The minimum direct gap of 11 crystals of space group P3m1 that contain antimony is calculated one candidate after another with PBEsol in SIESTA, until one is within 0.03 eV of 0.25 eV. Values of the volume per atom from earlier calculations are available for the candidates and are summarised below.

```json
[
  {"candidate": "AlGa2Sb3", "volume per atom (Å³)": 29.3},
  {"candidate": "Al2SbP", "volume per atom (Å³)": 24.9},
  {"candidate": "AgSbSe2", "volume per atom (Å³)": 29.7},
  {"candidate": "Al5InSb4As2", "volume per atom (Å³)": 28.4},
  {"candidate": "Al3SbAsP", "volume per atom (Å³)": 24.4},
  {"candidate": "Al2SbAs", "volume per atom (Å³)": 26.2},
  {"candidate": "Al3Sb2As", "volume per atom (Å³)": 27.4},
  {"candidate": "AlBSbAs", "volume per atom (Å³)": 20.8},
  {"candidate": "Al2GaSb3", "volume per atom (Å³)": 29.3},
  {"candidate": "Al3SbP2", "volume per atom (Å³)": 23.5},
  {"candidate": "AgSbSO", "volume per atom (Å³)": 20.3}
]
```

The choice was guided by earlier results for crystals of space group P3m1 that contain antimony, in which a larger volume per atom mostly comes with a smaller minimum direct gap.

Al2SbAs is calculated first. Its minimum direct gap is 0.38 eV. The result is too high, so a crystal with a larger volume per atom is chosen next: Al3Sb2As, with 27.4 Å³. It gives 0.34 eV. Too high a value calls for a larger volume per atom. The next candidate, Al5InSb4As2 with 28.4 Å³, gives 0.34 eV. The value exceeds the target. Next is AlGa2Sb3, whose volume per atom is larger, at 29.3 Å³. The result is 0.23 eV. The search ends here, as this crystal fits the target. In total, four runs were made.